**Target substitution energy within tin-doped crystals: candidate search**

The substitution energy is calculated with PET-OMat-S in UPET for one candidate at a time, until one of 13 tin-doped crystals gives 3.879 eV within 0.300 eV.

From previous calculations, the change in volume per atom is available for each candidate. These values are given below.

| candidate | crystal structure | defect | change in volume (%) |
|---|---|---|---|
| Sc2AlGaO6 | R3 | Sn-doped, cell of 40 atoms | 1.377 |
| In2SbAs | R3m | Sn-doped, cell of 28 atoms | 0.076 |
| Zr2HfN3 | P-3m1 | Sn-doped, cell of 24 atoms | 2.847 |
| InBP2 | R3m | Sn-doped, cell of 28 atoms | 0.206 |
| LiRuBi2O6 | P2_1/c | Sn-doped, cell of 40 atoms | −0.027 |
| Al3Ga2Sb5 | R3m | Sn-doped, cell of 30 atoms | 0.087 |
| MnGa2S4 | I-4 | Sn-doped, cell of 35 atoms | 1.392 |
| In3SbP2 | P3m1 | Sn-doped, cell of 24 atoms | −0.338 |
| Ga3SbS4 | I4/mmm | Sn-doped, cell of 32 atoms | −0.313 |
| MgTa2O6 | P4_2/mnm | Sn-doped, cell of 36 atoms | 0.927 |
| Ga2SbAs | R3m | Sn-doped, cell of 32 atoms | −0.121 |
| NbAlO4 | Pbcn | Sn-doped, cell of 48 atoms | 2.016 |
| In5As2P3 | Imm2 | Sn-doped, cell of 30 atoms | 0.438 |

Earlier results for tin-doped crystals show that those with a larger change in volume per atom mostly have a higher substitution energy. This is used to guide the choice of candidates.

First, Sn-doped Zr2HfN3 is calculated. Its substitution energy is 6.082 eV.

This is too high, so a crystal with a smaller change in volume per atom is taken next: Sn-doped NbAlO4, with 2.016 %. It gives 4.088 eV.

With two runs made in total, this crystal is identified as the one sought.